Using VASP with PBE, candidates among 15 crystals that contain aluminium are calculated one by one until one has an effective hole mass of 0.447 mₑ, within 0.080 mₑ.

Known minimum direct gap values for the candidates, from earlier calculations:

| candidate | structure | minimum direct gap (eV) |
|---|---|---|
| Al3B3PN5 | P3m1 | 1.06 |
| Al4GaSb5 | I-4 | 0.94 |
| BaTiAl2O6 | R32 | 1.68 |
| Sc2Al2BN5 | R3m | 2.16 |
| AlGaIn2O6 | P-6m2 | 1.92 |
| AlGaSbP | Cm | 0.48 |
| NbAlO4 | P2_1/c | 2.16 |
| ScTa2AlO8 | Imm2 | 2.73 |
| AlInAg2O4 | P-6m2 | 1.15 |
| Sc4Al2GaN7 | R3m | 1.63 |
| YAlP2 | P3m1 | 1.65 |
| Al5GaSb2As4 | P1 | 0.85 |
| Al3AsP2 | I-4m2 | 1.88 |
| AlGaTeO6 | P-42_1m | 1.26 |
| YAl2InN4 | P-42m | 1.76 |

Earlier results for crystals that contain aluminium show that those with a larger minimum direct gap mostly have a larger effective hole mass. This guides the choice.

The first calculation, for Sc2Al2BN5, gives 5.804 mₑ.

The result is above target. Next comes AlGaSbP, whose minimum direct gap is smaller at 0.48 eV, and it gives 0.427 mₑ.

Match found. The search ends with this crystal.